To establish the shear strain between [010] and [100] that gives Ag2PdSn (P2_1/m) a mean nearest-neighbour distance of 2.792 Å, within 0.001 Å, a series of PBEsol calculations is run in SIESTA. Calculations are available only at 0, +1.5, +3 and +4.5 %.

At 0 %, the starting point, the calculation gives 2.797 Å.

A value that is too high at the very edge of the range leaves only one direction open. Accordingly, +3 % is tried next, with a result of 2.788 Å.

A linear estimate from the last two runs places the target at about +1.7 %. The run is made at +1.5 %, the nearest available setting, and gives 2.792 Å.

The result meets the target of 2.792 Å within the tolerance, so the search stops after three runs.